At which pressure does the volume per atom of ScGa2InO6 (P3m1) come to 11.66 Å³, within 0.02 Å³? Calculations with PBE in SIESTA are used to answer this. The available settings are limited to 0, 2, 4 and 6 GPa.

The first run, at 0 GPa, gives 12.05 Å³. The last result is too high. Given that pressure lowers the volume per atom, the search moves to 2 GPa. This setting yields 11.91 Å³. A linear estimate based on the last two runs gives roughly 5.6 GPa. The next run uses 6 GPa, nearest to that, and yields 11.65 Å³. The value falls inside the tolerance, which ends the search.